Question: at which biaxial strain in the (001) plane does the band gap of HfSi2GeO8 (I-4m2) reach 4.260 eV, within 0.020 eV? Calculations with PBE0 in VASP are used to answer it. All geometries come from an earlier relaxation with PBEsol. Runs are available only at -3, -2, -1 and 0 %.

The first run, at -3 %, gives 4.395 eV. Too high at the extreme setting means every candidate left lies on one side of it. The next run uses -1 % and returns 4.123 eV. Drawing a straight line through the last two results puts the target near -2.0 %. At -2 %, the nearest setting available, the result is 4.254 eV. This lies within tolerance of the target of 4.260 eV, and the search ends after three runs.